The task is to find the biaxial strain in its plane at which the band gap of InGeBiTe4 (single layer) reaches 0.91 eV, within 0.01 eV. Calculations with GLLB-SC in GPAW 26.7.0 answer it. Relaxation of the structures was done first, with PBE. Only -1, 0, +0.5 and +1 % can be used. Other settings are not available for runs.

First run: at -1 %, the value is 0.80 eV.

The first run used the setting at one end of the range. Its value was too low. Only settings on one side remain. The next run uses 0 %. It gives 0.88 eV.

A straight line through the last two runs reaches the target at about +0.38 %. The nearest available setting is +0.5 %. It gives 0.91 eV.

This lies within the tolerance. The search took three runs.

This table repeats each run described above. The rows keep the original order.

```
strain (%)  band gap (eV)
-1                   0.80
0                    0.88
0.5                  0.91
```